## Finding a wanted ionisation energy among films with (110) faces

The aim is to find which of 12 films with (110) faces has an ionisation energy of 4.31 eV, within 0.20 eV. The ionisation energy is calculated with PBE in GPAW 26.7.0, one candidate at a time. The following table summarizes the band gap of the candidates, as obtained in earlier calculations.

```
candidate,crystal structure,film,band gap (eV)
Sc2Al2InN5(110),C2/m,11.7 Å,0.68
YPbPSe(110),P4/mmm,8.9 Å,0.15
Ga5Sb2As3(110),–,"10 Å, Sb at the surface",0.40
HgSe(110),zinc blende,11.1 Å,0.35
GaBi(110),zinc blende,4.6 Å,0.63
Pb2ClOF(110),Cmme,5.3 Å,3.02
Cs2GeF6(110),Fm-3m,6.5 Å,5.96
ZrTiO4(110),Pmc2_1,10.8 Å,3.10
Si(110),diamond,"11.6 Å, H-capped",1.00
Lu2Si2O7(110),C2/m,10.7 Å,4.03
LiI(110),–,"11 Å, I at the surface",3.60
KI(110),CsCl type,12.3 Å,3.05
```

Among films with (110) faces, a larger band gap has mostly gone with a higher ionisation energy in earlier results, and the search makes use of this.

For the first candidate, LiI(110), the calculated ionisation energy is 5.78 eV. The result lies above the target, so the search turns to Si(110), whose band gap of 1.00 eV is smaller. Its calculated value is 4.70 eV. The value exceeds the target. The next choice is Ga5Sb2As3(110), which has a smaller band gap of 0.40 eV, and the calculation gives 4.32 eV. Since this result is within the tolerance of the target value, the search among the candidates is complete.